This memo tracks a search on C5F4 (P2_1/c). The pressure is varied until the maximum zone-centre phonon frequency without LO shift is 1634.3 cm⁻¹ within 0.5 cm⁻¹. All runs use rVV10 in the unnamed code. The calculations cover 0, 0.5, 1 and 1.5 GPa. No other settings are available.

Start at 0 GPa. Result: 1627.8 cm⁻¹.

Run one was made at an extreme setting and came out too low. That leaves settings on one side only. 1 GPa is next, with a result of 1634.2 cm⁻¹. That meets the target of 1634.3 cm⁻¹ within the tolerance. No further runs are needed.